# Screening crystals with the rock-salt structure by mean nearest-neighbour distance

The search covers 14 crystals with the rock-salt structure and seeks a mean nearest-neighbour distance of 2.4105 Å, within 0.0500 Å, using PET-OMat-S in UPET for one candidate after another.

Each candidate comes with a known mean atomic mass, given below.

```
candidate	mean atomic mass (u)
CsCl	84
TaB	96
ZrGe	82
NdO	80
InTe	121
TbTe	143
InC	63
CsBr	106
TlCl	120
BeTe	68
CsI	130
RuSi	65
TaAs	128
HoSe	122
```

In earlier results for crystals with the rock-salt structure, the mean nearest-neighbour distance is mostly larger when the mean atomic mass is higher. The candidates are chosen with this in mind.

A calculation for NdO, the first candidate, gives a mean nearest-neighbour distance of 2.5228 Å. That is too high, so the next candidate has a lower mean atomic mass: BeTe, with a mean atomic mass of 68 u. It gives 2.6811 Å. Against the rule of thumb, BeTe lands further from the target. The mean atomic mass is not all that counts. Since the value lies above the target, the search picks InC, whose mean atomic mass of 63 u is lower. It gives 2.4066 Å. This matches the target of 2.4105 Å, and the search ends after three runs.